Among 9 crystals that contain aluminium, the one with a Debye temperature of 452.5 K, within 9.0 K, was sought by calculating one candidate after another with PBE in VASP.

Earlier calculations give the mean nearest-neighbour distance of every candidate, and these values are collected in the following table.

| candidate | mean nearest-neighbour distance (Å) |
|---|---|
| Al5As2PN2 (R3m) | 2.140 |
| AlGaIn2P4 (P-4m2) | 2.445 |
| Al4SbAs3 (Amm2) | 2.510 |
| Al3CuPt (P3m1) | 2.494 |
| Al4SbAsP2 (Amm2) | 2.447 |
| ScAl2InN4 (P-42m) | 1.983 |
| ScAlN2 (R-3m) | 2.128 |
| Al2AsP (Cm) | 2.409 |
| TiAlIr (P3m1) | 2.674 |

The choice of candidates was guided by a trend seen earlier for crystals that contain aluminium: where the mean nearest-neighbour distance is larger, the Debye temperature is mostly lower.

Starting with ScAlN2, the calculation yields 911.1 K.

Being too high, the result leads to Al4SbAs3, a candidate with a larger mean nearest-neighbour distance of 2.510 Å. Its calculation gives 350.4 K.

Drawing a straight line through the last two points gives a mean nearest-neighbour distance of roughly 2.440 Å for the target, and the nearest remaining candidate, AlGaIn2P4 (2.445 Å), yields 360.3 K.

Since the result lies below the target, the next candidate has a smaller mean nearest-neighbour distance. It is Al2AsP, at 2.409 Å, and it gives 448.2 K.

This is the crystal the search was looking for, so no further candidates were examined.